The biaxial strain in the (001) plane required for a given density of NiPd2PtGe4 (Pm)

The density of NiPd2PtGe4 (Pm) depends on the biaxial strain in the (001) plane. The setting at which it reaches 10.49 g/cm³, within 0.01 g/cm³, is located here by calculations with PBEsol in VASP 6.6.1. Calculations can be performed only at the following settings: -2.4, -1.6, -0.8 and 0 %.

At 0 %, the starting point, the result is 10.29 g/cm³. The value obtained so far is too low. Since stretching a crystal usually lowers its density, the next run is made at −0.8 %, which gives 10.36 g/cm³. On a linear estimate from the preceding two runs, the target should be met near −2.29 %. The next run is at −2.4 %, the nearest setting available, and gives 10.49 g/cm³. The result is thus close enough to the target, and the search is complete after three runs.